Among 9 crystals of space group I4/mmm, I'm looking for one whose density of states near the Fermi level comes to 0.11 states/eV per atom, within 0.02 states/eV per atom. Method: MS2 in VASP, one candidate per run. For each candidate, the volume per atom from earlier calculations is as follows.

```
candidate  volume per atom (Å³)
NbAl3                    15.779
Cu                       11.171
ThRu2Ge2                 17.890
SrPd2As2                 19.582
As2SeO2                  13.970
SrRh2P2                  18.300
BaFe2As2                 19.017
WSi2                     13.323
WAs2                     17.754
```

For crystals of space group I4/mmm, previous results show the density of states near the Fermi level is mostly higher where the volume per atom is larger. We use this to pick the next candidate.

Candidate 1 is SrPd2As2, with a density of states near the Fermi level of 0.38 states/eV per atom. The result is above the target, so the next candidate should have a smaller volume per atom. NbAl3 has 15.779 Å³ and comes out at 0.12 states/eV per atom. This result fits, so this crystal is the answer and the search ends.